# Crystals that contain magnesium: picking a crystal with the desired elastic constant C11

The target is an elastic constant C11 of 78.65 GPa, with a tolerance of 8.00 GPa, among 11 crystals that contain magnesium. Each candidate is calculated separately with PBEsol in VASP. The mean nearest-neighbour distance of each candidate is already known from earlier calculations:

| candidate | structure | mean nearest-neighbour distance (Å) |
|---|---|---|
| BaMgS2 | R-3m | 2.8079 |
| CaMg2AsP | P3m1 | 2.6807 |
| CaMgZnO3 | P3m1 | 2.0062 |
| Ca2MgAsN | P4/mmm | 2.4173 |
| MgZnO2 | I4_1/amd | 2.1010 |
| CaMgAl4O8 | F-43m | 1.9479 |
| Mg3SbH3 | Pm-3m | 2.6047 |
| MgIr2O4 | spinel | 2.0510 |
| MgCO3 | R-3c | 1.4538 |
| MgSiO3 | R32 | 1.8425 |
| YbMg2Sb2 | P-3m1 | 2.9099 |

Earlier results for crystals that contain magnesium show that those with a larger mean nearest-neighbour distance mostly have a lower elastic constant C11. That guides the choice of the next candidate.

1. Starting with CaMg2AsP, the calculated elastic constant C11 is 114.25 GPa.
2. Too high. The next candidate is BaMgS2, whose mean nearest-neighbour distance is larger at 2.8079 Å, and it gives 82.90 GPa.

This is close enough to 78.65 GPa, and the search ends here after two runs.